## Finding the pressure that gives Sc (hcp) a chosen mean nearest-neighbour distance

For Sc (hcp), we want the pressure that gives a mean nearest-neighbour distance of 3.1362 Å within 0.0040 Å. Calculations with PBE in VASP settle this. Runs are possible only at the following settings: 0, 1.5, 3 and 4.5 GPa.

Our first run is at 0 GPa. It yields 3.2137 Å. The current result is too high. We know that pressure usually brings the atoms closer together, so we move to 1.5 GPa, and the value there is 3.1850 Å.

A straight line through the two latest results hits the target at about 4.1 GPa. The closest setting is 4.5 GPa, with a result of 3.1346 Å. That is close enough to the target of 3.1362 Å, and the search stops.